## Crystals that contain nickel: search for a prescribed longitudinal speed of sound

Among 12 crystals that contain nickel, which one has a longitudinal speed of sound of 6.32 km/s, to within 0.10 km/s? Candidates are calculated one after the other with PBEsol in Quantum ESPRESSO 7.5. Values of the volume per atom from earlier calculations are available for each candidate and are shown in the table below.

```json
[
  {"candidate": "NiS (rock salt)", "volume per atom (Å³)": 12.59},
  {"candidate": "VNi2 (Immm)", "volume per atom (Å³)": 10.98},
  {"candidate": "MgNiAs (half-Heusler)", "volume per atom (Å³)": 15.63},
  {"candidate": "ZrNi (Cmcm)", "volume per atom (Å³)": 16.14},
  {"candidate": "Al2NiRu (Heusler)", "volume per atom (Å³)": 12.44},
  {"candidate": "HfAlNi2 (Heusler)", "volume per atom (Å³)": 13.64},
  {"candidate": "Al3NiCu2 (P-3m1)", "volume per atom (Å³)": 12.40},
  {"candidate": "HfNi (Cmcm)", "volume per atom (Å³)": 15.67},
  {"candidate": "ZnNi (P4/mmm)", "volume per atom (Å³)": 11.44},
  {"candidate": "TiNi3 (Cu3Au type)", "volume per atom (Å³)": 11.27},
  {"candidate": "Al3NiIrRu (P4mm)", "volume per atom (Å³)": 12.77},
  {"candidate": "K2NiCl4 (P4/mmm)", "volume per atom (Å³)": 27.58}
]
```

In earlier results for crystals that contain nickel, those with a larger volume per atom have mostly shown a lower longitudinal speed of sound. The search makes use of this relation when selecting candidates.

The first calculation is carried out for VNi2 and yields a longitudinal speed of sound of 6.60 km/s. As the result is too high, a candidate with a larger volume per atom is taken next. For Al3NiCu2 (12.40 Å³), the calculation gives 6.24 km/s. The value agrees with the target of 6.32 km/s within the tolerance, so this crystal is the one being looked for.